Searching crystals that contain selenium for a given minimum direct gap

The task is to find, among 11 crystals that contain selenium, a crystal with a minimum direct gap of 2.851 eV within 0.090 eV. We use PBEsol in FLEUR MaX-R8.1 and treat the candidates one by one. We take the crystal structures from relaxations carried out beforehand with r2SCAN. Each candidate comes with a known mean atomic mass, listed here.

```
candidate	structure	mean atomic mass (u)
ZnCdSe2	P3m1	84
Ca2SeS	R-3m	48
CdSe	zinc blende	96
Sr2SeS	R-3m	72
MgCu2SiSe2S2	Fmm2	50
Cd2TeSe	P-4m2	108
CsAu3Se2	P-3m1	147
Pb4TeSe3	Cmmm	149
MgSe	NiAs type	52
Ba2SeS	R-3m	96
HgSe	P3_221	140
```

The choice of the next candidate follows a trend seen in earlier results for crystals that contain selenium: a higher mean atomic mass mostly comes with a smaller minimum direct gap.

1. The search starts with Sr2SeS. Its minimum direct gap is 2.708 eV.
2. The value lies below the target. We therefore choose MgSe, with a lower mean atomic mass of 52 u, and obtain 2.313 eV.
3. The result for MgSe moves away from the target, against the rule of thumb, so the mean atomic mass is not all that counts. We continue the search. We are below the target and move to Ca2SeS, whose mean atomic mass of 48 u is lower. This gives 2.839 eV.

The crystal therefore satisfies the condition, and the search stops here.